### Finding the share of Ge replaced by Sn that gives Si3Ge (R3m) a target lattice parameter a

The question is at which share of Ge replaced by Sn the lattice parameter a of Si3Ge (R3m) reaches 7.017 Å, within 0.020 Å. I answered it with PET-OMat-S calculations in UPET. Runs are only possible at 0, 33.3, 66.7 and 100 %, so I'll stick to those.

First I tried 66.7 %. That gives 6.959 Å. This is below the target, but one run isn't enough to know where to go, so the second run was at 33.3 %, giving 6.865 Å. The straight line through the last two results hits the target around 87 %. The closest setting is 100 %, and that gives 7.059 Å. I ended up bracketing 7.017 Å between 66.7 % and 100 %. These are adjacent settings and neither gets within the tolerance. Of the two, 100 % comes closest at 7.059 Å, and linear interpolation puts the target at about 86 %.

Here are all the runs I just described, in the order I made them:

```
share replaced (%)  a (Å)
66.7                6.959
33.3                6.865
100                 7.059
```